Our aim was to tune the biaxial strain in the (001) plane until the volume per atom of Pt3Se4S2 (C2/m) came within 0.01 Å³ of 19.07 Å³. All runs were done in the unnamed plane-wave code with PBE+D3(BJ). The runs were limited to -2.4, -1.6, -0.8 and 0 %, so no other settings were available to us.

The first run, at −2.4 %, gives 18.99 Å³.

Our current value is too low. From physics we expect that stretching a crystal usually gives it more volume. Following that, we chose −0.8 %, and it gave 19.04 Å³.

A straight line through the last two runs reaches the target at about +0.16 %. The nearest setting we can use is 0 %, and it gives 19.07 Å³.

This meets the target of 19.07 Å³ within the tolerance, which ends the search.

The table below lists all the runs described above, in the order in which they were made.

| strain (%) | volume per atom (Å³) |
|---|---|
| −2.4 | 18.99 |
| −0.8 | 19.04 |
| 0 | 19.07 |